I tried to identify which of 13 point defects in crystals that contain arsenic has a change in volume per atom matching 4.25 % within 0.20 %. For this I ran PET-OMat-S calculations in UPET, one candidate at a time. For each candidate, the distance to the site's neighbours is known from earlier calculations, as shown in the following table.

```
candidate    crystal structure                      defect  mean distance to neighbours (Å)
Ga4In3As2P5                 Cm                    11.1% Sn                           2.5951
AlAsN2O                     Cc  Cd-doped, cell of 30 atoms                           2.1726
Al8SbAs7                    C2  Hg-doped, cell of 32 atoms                           2.6778
B3As2P                    Imm2  Se-doped, cell of 30 atoms                           2.1217
B3SbAs2                   P3m1  Si-doped, cell of 24 atoms                           2.0722
In4As3P                   Pmm2                    16.7% Te                           2.9304
Ga5InAs4P2                P3m1  Zn-doped, cell of 36 atoms                           2.4665
LuAsO4                I4_1/amd   P-doped, cell of 48 atoms                           1.5618
Al2Ga2BiAs3                 Pm                    12.5% Cd                           2.6903
AlInAsP                   Pmm2  Mg-doped, cell of 32 atoms                           2.5747
Ga2In2SbAs3                R3m  Mg-doped, cell of 32 atoms                           2.5964
K4HgAsP                    R3m  Ge-doped, cell of 28 atoms                           2.5365
In4BSb3As2                 R3m  Pb-doped, cell of 30 atoms                           2.9126
```

Since earlier results for point defects in crystals that contain arsenic show that a larger distance to the site's neighbours mostly means a larger change in volume per atom, I used the distance to the site's neighbours to decide where to look next. I began the search with Mg-doped Ga2In2SbAs3 and obtained -0.67 %. Because the result was too low, I looked for a larger distance to the site's neighbours and chose In4As3P with 16.7% Te at 2.9304 Å. I got 4.16 %. So this is the crystal I was searching for, and I stopped at this point.